To find which of 13 crystals of space group P6_3/mmc that contain tellurium reaches a volume per atom of 42.6 Å³ to within 0.7 Å³, candidates were calculated in turn using PBE as implemented in VASP. The table below gives the known mean atomic mass of every candidate.

```
candidate  mean atomic mass (u)
In2Te2O                     100
BiTe3                       148
Si3Te                        53
Mg7Te                        37
GaSbTeSe2                    95
PbTe3                       148
SiTe3                       103
NbTe3                       119
BiTe                        168
Cd2TeO                       92
SrAl2Te3                     87
Co2Te                        82
BeTe3                        98
```

Earlier results for crystals of space group P6_3/mmc that contain tellurium show that those with a higher mean atomic mass mostly have a larger volume per atom, and this trend guided the choice. A calculation for Mg7Te, the first candidate, yields 23.8 Å³. Since the value falls short of the target, the next candidate is PbTe3, whose mean atomic mass is higher at 148 u. Its result is 30.7 Å³. This is too low, so a crystal with a higher mean atomic mass is taken next: BiTe, with a mean atomic mass of 168 u. It gives 42.5 Å³. Its result meets the target of 42.6 Å³ within the tolerance, which identifies it as the crystal sought.